Using rigid-ion Morse in LAMMPS, we looked for the strain along [110] under uniaxial stress at which the volume per atom of BaCaTi2O6 (P4/mmm) equals 12.21 Å³ to within 0.01 Å³. Only the settings -1.6, -0.8, 0, +0.8 and +1.6 % are available for runs, so the search is limited to these.

The search begins at 0 %, where the value is 12.11 Å³. Our current value is too low. Physics points the way here: stretching a crystal usually gives it more volume. Following that, we moved to +1.6 % and obtained 12.21 Å³. The result is within the tolerance, which completes the search after two runs.